Progress report: searching crystals of space group P3m1 that contain selenium for a chosen minimum direct gap

Among 11 crystals of space group P3m1 that contain selenium, we want one with a minimum direct gap of 0.350 eV, accepting a deviation of up to 0.030 eV. The candidates are run one by one with vdW-DF-cx in SIESTA 5.4.2. Previous calculations supply the volume per atom of each candidate. They are summarised in the following table.

```
candidate    volume per atom (Å³)
Ca3SiSe                    28.003
Ba3SiSe                    37.796
Hf3Se2S4                   22.619
MgZn5Te3Se3                26.973
SnSeS                      24.824
WMoTeSe3                   21.473
Ga3InSe3S                  25.069
W2Se3S                     19.758
GaInSe2                    27.775
Mo2SeS3                    18.284
WMo2Te4Se2                 24.306
```

Among crystals of space group P3m1 that contain selenium, a larger volume per atom has mostly gone together with a smaller minimum direct gap in earlier results. That trend helps decide which candidate to try next. The search begins with Ga3InSe3S, with a minimum direct gap of 0.556 eV. Since the value is too high, we picked GaInSe2, which has a larger volume per atom of 27.775 Å³. The result is 0.354 eV. This crystal is the one we were looking for, so the search stops here.